**Matching a set band gap for Si2GeN4 (Imma) by varying the shear strain between [010] and [001]**

To find the shear strain between [010] and [001] giving Si2GeN4 (Imma) a band gap of 3.07 eV (tolerance 0.01 eV), a series of HSE06@PBE calculations was carried out in GPAW. The crystal structures were relaxed beforehand with PBEsol. The settings open to calculation are limited to 0, +1.12, +2.25 and +3.38 %.

The search begins at 0 %, which gives 3.16 eV.

With the first result too high at an end of the range, only one side of the settings was left to try. Setting +1.12 % came next and yielded 3.15 eV.

Still short of the target, though in the right direction. Going further, to +2.25 %, gives 3.11 eV.

On a linear estimate from the two latest runs, the target lies near +3.4 %. The nearest setting is +3.38 %, giving 3.05 eV.

No setting meets the tolerance. The target of 3.07 eV lies between the results for the neighbouring settings +2.25 % and +3.38 %, but neither is close enough. The nearer is +3.38 %, with 3.05 eV, and a straight line between the two results reaches the target at about +3.0 %.